We are looking for a longitudinal speed of sound of 4.147 km/s, within 0.070 km/s, among 11 crystals that contain antimony. The longitudinal speed of sound is calculated for one crystal at a time, with PET-OMat-S in UPET 0.3.1.

The candidates and their known mean atomic mass are as follows.

```
candidate	mean atomic mass (u)
AlIn4Sb5 (Cm)	109.5
K3Bi2SbO9 (P4/mmm)	53.4
AlIn2Sb2P (P3m1)	88.5
AlSb (zinc blende)	74.4
In6SbAs5 (P3m1)	98.8
In2SbAs (P-4m2)	106.6
In2AuSb3 (Cc)	132.0
In3Au12Sb (Fmm2)	176.9
AlIn2Sb3 (P3m1)	103.7
Mn2PbSb (P-6m2)	109.7
AlIn4Sb2P3 (R3m)	82.3
```

Earlier results for crystals that contain antimony show that those with a higher mean atomic mass mostly have a lower longitudinal speed of sound. We use this to guide the choice.

Our first calculation is for In3Au12Sb, and it gives a longitudinal speed of sound of 2.852 km/s. Being below the target, the result points to a lower mean atomic mass. For In2AuSb3 (mean atomic mass 132.0 u), the calculation gave 2.645 km/s. The value for In2AuSb3 went the wrong way. This shows that the mean atomic mass is only a rough guide. Being below the target, the result points to a lower mean atomic mass. For AlSb (mean atomic mass 74.4 u), the calculation gave 4.611 km/s. Using a linear estimate through the last two points, we aim for a mean atomic mass of about 88.0 u. That leads us to AlIn2Sb2P, with 88.5 u, and the result is 3.993 km/s. Drawing a straight line through the last two points, we expect the target near a mean atomic mass of 85.0 u. The closest candidate left is AlIn4Sb2P3, at 82.3 u. Its result is 4.127 km/s. So this crystal is the one we were looking for.